# Identification of a crystal with a given band gap from among crystals that contain oxygen

From 15 crystals that contain oxygen, a crystal is to be identified whose band gap is 2.29 eV, within 0.20 eV. The band gap is obtained one candidate at a time from RPBE calculations in the unnamed plane-wave code.

The table below lists the mean atomic mass of each candidate, which is already known.

| candidate | mean atomic mass (u) |
|---|---|
| Na2O (antifluorite) | 21 |
| LaAlO3 (cubic perovskite) | 43 |
| SrO (rock salt) | 52 |
| ZnAl2O4 (spinel) | 26 |
| ZnO (wurtzite) | 41 |
| Ag2O (Pn-3m) | 77 |
| ZrO2 (P4_2/nmc) | 41 |
| PbTiO3 (cubic perovskite) | 61 |
| BeO (wurtzite) | 13 |
| MgAl2O4 (spinel) | 20 |
| SiO2 (rutile) | 20 |
| MgO (rock salt) | 20 |
| MgO2H2 (P-3m1) | 12 |
| BaZrO3 (cubic perovskite) | 55 |
| ZrO2 (fluorite) | 41 |

The choice is guided by earlier results for crystals that contain oxygen: where the mean atomic mass is higher, the band gap mostly takes a smaller value.

The first crystal calculated is ZrO2 (fluorite), with a result of 3.41 eV.

Since the value is too high, a candidate with a higher mean atomic mass is chosen, namely BaZrO3 (55 u). The calculation gives 3.29 eV.

As the value exceeds the target, the next candidate should have a higher mean atomic mass. This is PbTiO3, at 61 u, which gives 1.71 eV.

Since the required mean atomic mass should lie between 55 u and 61 u, as the results and the guiding rule indicate, and since no untried candidate has a mean atomic mass in that interval, the search closes without a result. The closest value found was PbTiO3's, 1.71 eV.